### Finding the biaxial strain in the (0001) plane that gives K5AgSe3 (P-62m) a target minimum direct gap

Using HSE06@PBE in GPAW, the biaxial strain in the (0001) plane was adjusted from run to run to bring the minimum direct gap of K5AgSe3 (P-62m) to 1.988 eV, within 0.005 eV. Before these calculations, all geometries had been optimised using PBEsol. The available settings are limited to -1.5, -0.75, 0, +0.75 and +1.5 %.

Starting at -0.75 %, the value obtained is 2.001 eV.

Too high so far. To establish the direction, a second point is taken at 0 %, which yields 1.978 eV.

The settings -0.75 % and 0 % are adjacent, and their results bracket 1.988 eV. Neither is close enough, so no setting is accepted. The nearest result is 1.978 eV, from 0 %, and a straight line between the two points crosses the target at about -0.33 %.